# Search over pressure for a target band gap in B6PN5 (P-62m)

This entry records the search for the pressure at which the band gap of B6PN5 (P-62m) reaches 0.719 eV, within 0.030 eV. Each run is a rev-vdW-DF2 calculation performed in VASP. Calculations are available only at the following settings: 0, 1.5, 3, 4.5 and 6 GPa.

The search begins at 0 GPa, where the result is 1.086 eV. At the extreme setting used first, the value was too high. This leaves only the settings on one side to be tried. The run at 1.5 GPa gives 0.885 eV. A straight line through the last two runs reaches the target at about 2.7 GPa. The nearest available setting is 3 GPa, which gives 0.727 eV. This is close enough to the target of 0.719 eV to satisfy the tolerance. The search therefore ends, having required three runs.